**Finding the biaxial strain in the (001) plane that gives HfSiSn2O8 (Cmmm) the wanted volume per atom**

At which biaxial strain in the (001) plane does HfSiSn2O8 (Cmmm) have a volume per atom of 11.3 Å³? We accept a deviation of 0.1 Å³. The calculations use PBEsol in ABINIT. Pick the setting from this list: -1.5, 0, +1.5 and +3 %. Other values cannot be run.

The search starts at −1.5 %, with a result of 10.9 Å³. The current value is too low. Because stretching a crystal usually gives it more volume, the next setting is +1.5 %. This run gives 11.3 Å³. That meets the target of 11.3 Å³. No more runs are needed.